You vary the thickness of a film with (001) faces for Ti2N (rutile) until its density of states near the Fermi level comes to 0.962 states/eV per atom within 0.007 states/eV per atom. The calculations run in the unnamed plane-wave code with r2SCAN. You can run the calculation only at 4.6, 6.1, 7.6 and 9.1 Å.

The search begins at 6.1 Å, which gives 0.943 states/eV per atom. That is too low, and one run does not show which way to go, so the second run uses 4.6 Å. It gives 0.967 states/eV per atom. That meets the target within the tolerance. The search ends here, after two runs.